# Finding the pressure that gives Ru (hcp) the volume per atom we want

We want to find the pressure at which Ru (hcp) has a volume per atom of 13.01 Å³, give or take 0.02 Å³. To get there, we run PBEsol in SIESTA 5.4.2. The runs are limited to 0, 2.5, 5, 7.5 and 10 GPa, with nothing in between.

The first run, at 0 GPa, gives 13.37 Å³. We know that pressure lowers the volume per atom. With the current value too high, the sensible next step is 5 GPa, and that gives 13.19 Å³. If you draw a straight line through the last two points, it reaches the target near 10.0 GPa. So we go to 10 GPa, the closest available, and get 13.02 Å³. That's within the tolerance of the target, so we can stop here.